Goal: an elastic constant C11 of 259.29 GPa, within 6.00 GPa, among 11 crystals that contain aluminium. One candidate per run, calculated with MACE-MPA-0 in MACE. The table lists the formation energy for each candidate, taken from earlier calculations.

```
candidate           formation energy (eV/atom)
YAlInN3 (P3m1)                         −0.7426
AlCu5Hg2 (I4/mmm)                       0.0446
LaLuScAlO6 (R3)                        −3.4362
Ti4Al2PC (P-3m1)                       −0.6788
AlSbAsN (P3m1)                         −0.0493
Al2Cd3O6 (R3m)                         −1.8698
ScAlIn2O6 (P-6m2)                      −2.5278
Ti4AlInC2 (P-6m2)                      −0.7259
Al6NiAg3 (P-3m1)                       −0.1007
AlGaIn2SbAs3 (R3m)                     −0.2421
YAlN2 (P4/mmm)                         −1.0343
```

In earlier results on crystals that contain aluminium, formation energies and elastic constants C11 mostly move in opposite directions, a higher formation energy going with a lower elastic constant C11. The search relies on this. AlGaIn2SbAs3 comes first and gives 85.68 GPa. This is too low, so the next candidate has a lower formation energy: ScAlIn2O6, with −2.5278 eV/atom. It gives 248.20 GPa. Next, with a lower formation energy: LaLuScAlO6 (−3.4362 eV/atom), giving 262.12 GPa. With this crystal the target 259.29 GPa is met, and the search ends after three runs.